The change in volume per atom of BaPbNCl (Pmm2) is to be brought to -11.113 %, within 0.500 %, by choosing the pressure. PBEsol calculations in CP2K 2026.2 are used. Calculations are available only at 1.5, 3, 4.5 and 6 GPa.

The first run, at 3 GPa, gives -7.432 %. The value is above the target. The direction is not yet known, so a second run follows at 6 GPa. The result is -12.581 %. By a linear estimate, the target lies at about 5.1 GPa. The run is made at 4.5 GPa, the nearest possible setting. It yields -10.193 %. The search found no setting within the tolerance. The target of -11.113 % falls between the results for 4.5 GPa and 6 GPa. No setting lies between these two. The best result is that for 4.5 GPa, -10.193 %. A linear estimate puts the target at about 5.1 GPa.

All runs are given in the following table. They appear in the order in which they were made.

| pressure (GPa) | change in volume (%) |
|---|---|
| 3 | -7.432 |
| 6 | -12.581 |
| 4.5 | -10.193 |